We search 10 crystals of space group Cm for an effective electron mass of 0.477 mₑ, within 0.010 mₑ. One candidate is calculated at a time, with r2SCAN in VASP. The following table gives the known band gap of the candidates. All values are from earlier calculations.

\begin{tabular}{lr}
\hline
candidate & band gap (eV) \\
\hline
Al3In2Sb2P3 & 1.3 \\
MnCdS2 & 1.8 \\
ScAl2B5N8 & 2.8 \\
Al3In2BN6 & 2.0 \\
AlGa2Cd3As3Se3 & 1.0 \\
MgCd4HgS6 & 1.5 \\
Zn2CdHgTe4 & 0.8 \\
ScAl2InSe6 & 1.3 \\
AlIn6As7 & 0.4 \\
MgPb4Se2S3 & 0.9 \\
\hline
\end{tabular}

In earlier results for crystals of space group Cm, the band gap and the effective electron mass mostly rise together. A larger band gap points to a larger effective electron mass. This guides the search.

The first candidate is Al3In2BN6. Its effective electron mass comes out as 0.266 mₑ. This falls short. The next candidate, ScAl2B5N8, has a larger band gap of 2.8 eV. Its result is 0.482 mₑ. The search is complete. This is the crystal it was looking for.